### Screening crystals that contain hafnium for a prescribed maximum zone-centre phonon frequency without LO shift

Which of 10 crystals that contain hafnium has a maximum zone-centre phonon frequency without LO shift of 357.0 cm⁻¹, within 20.0 cm⁻¹? Candidates are calculated one at a time with PBE in CP2K 2026.2.

The table below gives the mean nearest-neighbour distance of each candidate. All values come from earlier calculations.

| candidate | structure | mean nearest-neighbour distance (Å) |
|---|---|---|
| BaHfS3 | P3m1 | 2.6781 |
| ZrHfSi2S8 | I-4m2 | 2.2165 |
| Hf2AlCu | P4/mmm | 2.8575 |
| HfSi2 | Fddd | 2.6365 |
| HfGeO4 | P2_1/m | 1.8756 |
| HfS2 | P4_2/nmc | 2.5197 |
| ZrHf | Cmmm | 3.1015 |
| Sr2HfPbO6 | Fm-3m | 2.2464 |
| Hf3N4 | Fd-3m | 2.1091 |
| ZrHfN2 | P4/mmm | 2.2763 |

Earlier results are available for crystals that contain hafnium. They show that the maximum zone-centre phonon frequency without LO shift mostly falls as the mean nearest-neighbour distance rises, so a larger mean nearest-neighbour distance points to a lower maximum zone-centre phonon frequency without LO shift. This guides the selection.

The first candidate is HfGeO4, with a maximum zone-centre phonon frequency without LO shift of 830.0 cm⁻¹.

Too high a result calls for a larger mean nearest-neighbour distance. The candidate HfSi2, at 2.6365 Å, gives 368.6 cm⁻¹.

The crystal therefore meets the target. No further candidates were examined.